For Cu3Pt (Cu3Au type), we searched for the pressure that brings the mean nearest-neighbour distance to 2.576 Å, allowing a deviation of 0.001 Å, using PBEsol as implemented in VASP. Runs are available at 0, 1.5, 3 and 4.5 GPa and at no other settings.

Our first calculation was done at 0 GPa. It yields 2.595 Å. The value so far is too high. Since pressure usually brings the atoms closer together, the next run moved to 1.5 GPa, which gave 2.588 Å. A straight line through the last two runs reaches the target at about 4.1 GPa. The nearest available setting is 4.5 GPa, which gives 2.576 Å. This is close enough to 2.576 Å to satisfy the tolerance, and the search stops at this point.

We list the complete sequence of runs below, from first to last.

\begin{tabular}{lr}
\hline
pressure (GPa) & mean nearest-neighbour distance (Å) \\
\hline
0 & 2.595 \\
1.5 & 2.588 \\
4.5 & 2.576 \\
\hline
\end{tabular}